## Matching a wanted band gap within crystals that contain magnesium

The aim here is to find, among 15 crystals that contain magnesium, one with a band gap of 3.054 eV to within 0.200 eV. Each candidate gets its own PBEsol calculation in GPAW, one after the other. From previous calculations we know the formation energy for every candidate. Here they are:

| candidate | structure | formation energy (eV/atom) |
|---|---|---|
| Mg2Mn3AlS8 | R-3m | -0.869 |
| LaYMgO4 | Aem2 | -3.231 |
| MgZn2Al3Sb3Te3 | Cm | -0.311 |
| Mg2TaFeO6 | Fm-3m | -2.004 |
| Ca3MgTe8 | R-3 | -0.873 |
| MgZnAsCl | P3m1 | -0.487 |
| CaMgHfGe2 | Cmmm | -0.527 |
| Mg2CrMoO8 | Amm2 | -2.239 |
| Y2MgNiAg | Cmmm | -0.366 |
| MgSiO3 | R-3 | -2.789 |
| MgHgS2 | R-3m | -0.771 |
| MgPb | Pmma | -0.089 |
| MgZn3Cd2O6 | R3 | -1.483 |
| MgAg2SiTe4 | I-4 | -0.225 |
| MgPbSe2 | P3m1 | -0.712 |

Among crystals that contain magnesium, a higher formation energy has mostly gone with a smaller band gap in earlier results, so that is our guide here.

First up is CaMgHfGe2, with a band gap of 0.000 eV. Since we fell short, the next candidate is Mg2CrMoO8, whose formation energy is lower at -2.239 eV/atom. It comes out at 2.584 eV. A linear estimate from the last two results points to a formation energy near -2.550 eV/atom. The nearest remaining candidate is MgSiO3 (-2.789 eV/atom), which gives 6.039 eV. Here is where things stand: no remaining candidate has a formation energy between -2.789 eV/atom and -2.239 eV/atom, which is the window the results and the search rule point to. The nearest value we found was 2.584 eV, for Mg2CrMoO8. That closes the search.